The question here is which of 11 crystals that contain mercury reaches a maximum zone-centre phonon frequency without LO shift of 651.80 cm⁻¹, within 20.00 cm⁻¹. Candidates are calculated one after the other with PET-OMAD-S, using UPET. The table below lists the mean atomic mass of each candidate, which was known before the search began.

```json
[
  {"candidate": "Cu2HgPbSeS3", "structure": "Cm", "mean atomic mass (u)": 88.75},
  {"candidate": "MgHg3Te2S2", "structure": "P3m1", "mean atomic mass (u)": 118.17},
  {"candidate": "HgZnTe2", "structure": "R3m", "mean atomic mass (u)": 130.29},
  {"candidate": "Hg2PbSeS2", "structure": "I-4m2", "mean atomic mass (u)": 125.25},
  {"candidate": "Cu2HgSiTe4", "structure": "I-42m", "mean atomic mass (u)": 108.27},
  {"candidate": "ZnHg2PbS4", "structure": "R3m", "mean atomic mass (u)": 100.25},
  {"candidate": "BaSrHgBi2", "structure": "P3m1", "mean atomic mass (u)": 168.70},
  {"candidate": "Zn3HgTe4", "structure": "P3m1", "mean atomic mass (u)": 113.39},
  {"candidate": "Sr2HgH6", "structure": "I4/mmm", "mean atomic mass (u)": 42.43},
  {"candidate": "CaHgO2", "structure": "R-3m", "mean atomic mass (u)": 68.17},
  {"candidate": "Cd2HgSe2S", "structure": "Imm2", "mean atomic mass (u)": 102.57}
]
```

Among crystals that contain mercury, earlier results suggest that the maximum zone-centre phonon frequency without LO shift mostly falls as the mean atomic mass rises. The search uses this to choose the next candidate.

For the first candidate, ZnHg2PbS4, the calculation gives 306.66 cm⁻¹. To bring the result up, the search picks a crystal with a lower mean atomic mass: CaHgO2 (68.17 u). It gives 648.61 cm⁻¹. This is the crystal that was looked for, found after two runs.